**Crystals of space group Immm: screening by maximum zone-centre phonon frequency without LO shift**

Among 10 crystals of space group Immm, the one with a maximum zone-centre phonon frequency without LO shift of 206.8 cm⁻¹, within 20.0 cm⁻¹, is sought. Candidates are calculated one after another with MACE-MPA-0, using MACE.

The candidates and their volumes per atom, taken from earlier calculations, are as follows.

| candidate | volume per atom (Å³) |
|---|---|
| Zr2MoN3 | 11.6 |
| La2TaN3O | 15.0 |
| ZrHfGe2S8 | 21.2 |
| Ge2PbS3 | 22.6 |
| Ir3SiO8 | 10.4 |
| LuAl2N3 | 10.2 |
| WMo2Si6 | 13.6 |
| ReW3 | 15.7 |
| Mg3RuC4 | 11.3 |
| HfGe3O8 | 10.5 |

Earlier results for crystals of space group Immm show that a larger volume per atom mostly goes with a lower maximum zone-centre phonon frequency without LO shift. This tendency guided the choice of candidates.

Starting with ZrHfGe2S8, the calculated value is 352.4 cm⁻¹.

Since the result is too high, Ge2PbS3 is chosen next for its larger volume per atom of 22.6 Å³. Its calculated value is 209.1 cm⁻¹.

As the result lies within the tolerance, the search ended with this crystal.